### Which of the crystals of three elements has the required shear modulus

Among 15 crystals of three elements, we want the one whose shear modulus lies within 2 GPa of 45 GPa. We calculate the shear modulus for one candidate at a time with MACE-MPA-0+D3(BJ), using MACE.

Earlier calculations give the following values of mean nearest-neighbour distance for the candidates:

| candidate | mean nearest-neighbour distance (Å) |
|---|---|
| Hf3Si3N8 (C2) | 1.7962 |
| In5As3P2 (R3m) | 2.5997 |
| YInO3 (R32) | 2.1953 |
| Sn5Se2S8 (P-3m1) | 2.5957 |
| GeSn2Se6 (C2/m) | 2.6440 |
| PtSnS4 (P3m1) | 2.4806 |
| AlIn3Bi4 (P3m1) | 2.8463 |
| MgZnBr4 (P2/m) | 2.6404 |
| InPO4 (I4_1/amd) | 1.6643 |
| HfSn4S10 (C2/m) | 2.5624 |
| NaBiO3 (R3c) | 2.1436 |
| Al3InO6 (R-3) | 1.8894 |
| Bi3SbS6 (R-3m) | 2.7316 |
| Sn4SeS7 (P3m1) | 2.5848 |
| GaIn3Se4 (Cm) | 2.5943 |

In earlier results for crystals of three elements, candidates with a larger mean nearest-neighbour distance mostly showed a lower shear modulus. That trend guides the selection here. The first candidate is InPO4, and its shear modulus comes out at 62 GPa. Too high. We move to a crystal with a larger mean nearest-neighbour distance, namely Al3InO6 (1.8894 Å), which gives 95 GPa. The rule of thumb failed for Al3InO6, whose result moved away from the target. Mean nearest-neighbour distance is only part of the picture, and the search goes on. Since the value is too high, the next choice is GeSn2Se6, whose mean nearest-neighbour distance of 2.6440 Å is larger. It yields 14 GPa. A straight line through the last two results suggests a mean nearest-neighbour distance near 2.3552 Å. PtSnS4, at 2.4806 Å, is the nearest remaining candidate and yields 23 GPa. According to a straight line through the two most recent results, the target corresponds to a mean nearest-neighbour distance of about 2.0812 Å. The candidate closest to this value is NaBiO3, with 2.1436 Å, and it produces 46 GPa. This crystal falls within the tolerance of the target, so the search ends with it.